Finding the right strain along [1-100] under uniaxial stress for a chosen density in Zn4Hg4Te5S3 (P3m1)

At which strain along [1-100] under uniaxial stress does the density of Zn4Hg4Te5S3 (P3m1) reach 6.65 g/cm³, to within 0.01 g/cm³? Calculations with PET-MAD-S 1.6+D3(BJ) in UPET can answer that. Not every setting is open to calculation. Runs can be carried out at 0, +1.2, +2.4 and +3.6 % only.

To begin with, a calculation at 0 % yields 6.71 g/cm³.
The result so far is too high, and physics points the way: stretching a crystal usually lowers its density. Moving accordingly to +1.2 % gives 6.68 g/cm³.
A straight line through the last two runs reaches the target at about +2.4 %. The nearest available setting is +2.4 %, which gives 6.65 g/cm³.
That is within the tolerance, so the search ends after three runs.